The 9 crystals of space group P-4m2 are searched for a minimum direct gap of 1.274 eV, within 0.060 eV, by calculating one candidate at a time with HSE06+D3(BJ) in VASP 6.6.1. All calculations use structures relaxed earlier with PBEsol. Known mean atomic mass of the candidates:

```
candidate   mean atomic mass (u)
Ga2SbAs                    84.03
In6SbAs2P3                 87.79
Ga2PN                      46.11
ZnBeS2                     34.63
Ga2AsP                     61.34
GaInSb2                   107.02
GePbC2                     75.96
SiPbC2                     64.83
SnPbC2                     87.48
```

The choice is guided by earlier results for crystals of space group P-4m2: where the mean atomic mass is higher, the minimum direct gap is mostly smaller.

1. Starting with Ga2AsP gives 2.010 eV.
2. The result is too high, so GePbC2 follows, with a higher mean atomic mass of 75.96 u. It yields 1.285 eV.

This crystal meets the target 1.274 eV within the tolerance and ends the search after two runs.